# Finding the share of Pb replaced by Si at which Mg2Pb (antifluorite) reaches a set density

For Mg2Pb (antifluorite) I look for the share of Pb replaced by Si that brings the density to 2.044 g/cm³, give or take 0.200 g/cm³, using LDA in CP2K 2026.2. Runs are possible at 0, 25, 50, 75 and 100 % only, so I have to work with those points.

First run at 75 %: 3.048 g/cm³.

Too high, and the direction is unknown after one run. Second run at 100 %: 2.040 g/cm³.

This is close enough to 2.044 g/cm³, and the search ends.